**Using biaxial strain in the (0001) plane to steer ZrHf (WC type) toward a chosen density**

The aim is to find the biaxial strain in the (0001) plane at which ZrHf (WC type) has a density of 9.299 g/cm³, to within 0.020 g/cm³. The runs use PET-MAD-S 1.6 in UPET. The settings available for the runs are 0, +1, +2 and +3 %, and no others.

At 0 %, the first result is 9.721 g/cm³. So far the result is too high. We know that stretching a crystal usually lowers its density, so the next run uses +2 %. It gives 9.423 g/cm³.

The linear estimate from the last two runs puts the target near +2.8 %. We run at +3 %, the closest setting available, and get 9.286 g/cm³. That result is close enough to the target of 9.299 g/cm³, and we stop after three runs.